This search uses MACE-MPA-0+D3(BJ) in MACE to find out at which biaxial strain in the (001) plane the strain normal to the plane of BiSbTe3 (P2_1/m) comes to 1.2 %, within 0.1 %. Runs can be done only at -1, -0.5, +0.5 and +1 %, and at no other settings.

The search opens with a run at +0.5 %. The result is -0.6 %. -0.5 % comes next, because the value is too low and a crystal that is stretched in a plane usually gets thinner across it. This run gives 0.6 %. Drawing a straight line through the last two results puts the target near -1.00 %. We run the nearest available setting, -1 %, and get 1.2 %. This is close enough to 1.2 %, and the search ends.